We now use VASP and PBE+D3(BJ) to find out at what biaxial strain in the (0001) plane the density of ReMoSeS3 (P-6m2) comes to 7.054 g/cm³, allowing a tolerance of 0.010 g/cm³. Only the following settings are available for the runs: 0, +1, +2 and +3 %.

Starting at 0 %, we obtain 7.213 g/cm³. So far the value is too high. Since stretching a crystal usually lowers its density, the next setting to try is +2 %, which gives 7.048 g/cm³. That is close enough. The answer is +2 %, giving 7.048 g/cm³, found in two runs. An interpolation between the runs suggests that exactly 7.054 g/cm³ lies at about +1.93 %.